There are 12 crystals that contain cadmium to choose from, and the goal is an elastic constant C11 of 127.39 GPa within 6.00 GPa. Candidates are calculated in turn with MACE-MPA-0 in MACE 0.3.16.

Earlier calculations give the formation energy for every candidate, listed below.

```
candidate             formation energy (eV/atom)
Cd4HgS5 (R3m)                              −0.54
ZnCdGe2O6 (R3)                             −1.63
CdPb3Te4 (R-3m)                            −0.40
CdCuC2O6 (R-3)                             −1.33
AlInCd2O5 (P6_3/mmc)                       −1.81
ZnCdHgTe3 (P3m1)                           −0.37
HfTiCd2O6 (R3)                             −2.50
CdHgTeSe (I-4m2)                           −0.37
Zn4Cd3HgSe8 (R3m)                          −0.60
Mg3Cd2Te2Se3 (R3m)                         −0.88
CaZn10Cd (P6/mmm)                          −0.07
MgIn4CdO8 (F-43m)                          −1.81
```

For crystals that contain cadmium, earlier results link a higher formation energy to a lower elastic constant C11 in most cases. This is used to pick the next candidate. The first candidate is AlInCd2O5, with an elastic constant C11 of 168.50 GPa. That is too high, so the next pick has a higher formation energy: ZnCdGe2O6, with −1.63 eV/atom. It gives 277.68 GPa. This run on ZnCdGe2O6 did not follow the expected trend, so the formation energy is not the only thing that counts. The search continues. To bring the value down, the next candidate has a higher formation energy: CaZn10Cd (−0.07 eV/atom). The result is 72.54 GPa. Drawing a straight line through the last two results gives a formation energy of roughly −0.49 eV/atom. The closest remaining match is Cd4HgS5 at −0.54 eV/atom, with a result of 77.11 GPa. The last result lies below the target. Going to a lower formation energy, the choice is Mg3Cd2Te2Se3 with −0.88 eV/atom, giving 62.77 GPa. The result for Mg3Cd2Te2Se3 moved away from the target, against the rule of thumb, so the formation energy is not all that matters here. The search goes on. Since the value falls short, a candidate with a lower formation energy comes next. That is CdCuC2O6 (−1.33 eV/atom), which gives 124.59 GPa. That is within the tolerance, so this crystal is the one being looked for.